Using LAK in VASP, we calculate the formation energy of 11 crystals of space group Pm-3n one at a time until we find one at -0.222 eV/atom, within 0.020 eV/atom.

Previous calculations supply the volume per atom of each candidate. They are summarised in the following table.

```
candidate  volume per atom (Å³)
Ti3Sb                     18.19
Nb3Sn                     19.75
Nb3Al                     18.10
Mo3Sn                     17.24
Mo3Si                     15.06
Ti3Au                     17.01
Re3Si                     14.38
Zr3Sn                     23.48
Ti3Ag                     17.60
Nb3Sb                     19.42
Ti3Hg                     18.03
```

Earlier results for crystals of space group Pm-3n show that those with a larger volume per atom mostly have a lower formation energy. We use this to guide the choice of candidates. For the first candidate, Zr3Sn, the result is -0.310 eV/atom. Since the value is too low, we picked Nb3Sn, which has a smaller volume per atom of 19.75 Å³. The result is -0.212 eV/atom. With this value inside the tolerance, the search is complete and this crystal is the answer.